Finding a target band gap among crystals that contain silver

Among 11 crystals that contain silver, we look for one whose band gap is 3.638 eV, to within 0.090 eV. Each candidate is calculated separately with HSE06, using VASP 6.6.1. We take the crystal structures as relaxed earlier with PBEsol.

The table below lists the mean atomic mass of each candidate, which is already known.

\begin{tabular}{lr}
\hline
candidate & mean atomic mass (u) \\
\hline
In2AgAuS4 (P222\_1) & 82.8 \\
GaAg2BTeSe3 (P1) & 82.6 \\
Cs3KAg4O4 (Imm2) & 77.8 \\
K2InAgCl6 (Fm-3m) & 51.4 \\
ScAgO2 (P6\_3/mmc) & 46.2 \\
CdAg2GeTe4 (Fmm2) & 113.9 \\
MgAg2SnS4 (I-4) & 60.9 \\
TiAg4Se2S2 (P-42\_1m) & 77.9 \\
MgAg2GeS4 (Ama2) & 55.1 \\
AgInTe2 (C2/m) & 119.5 \\
MgAg2GeTe4 (I-4) & 102.9 \\
\hline
\end{tabular}

Earlier results for crystals that contain silver show that those with a higher mean atomic mass mostly have a smaller band gap. We use this to guide the choice of candidates.

1. We start the search with Cs3KAg4O4 and obtain 2.846 eV.
2. This is too low, so we turn to a crystal with a lower mean atomic mass: MgAg2GeS4, whose mean atomic mass is 55.1 u. It gives 1.813 eV.
3. This result for MgAg2GeS4 lies further from the target, which the rule of thumb did not predict. So the mean atomic mass is only part of the picture, and we carry on. Since the value is too low, the next candidate should have a lower mean atomic mass. We take ScAgO2, with 46.2 u, which gives 3.692 eV.

With this, the target of 3.638 eV is met, and the search among the crystals ends.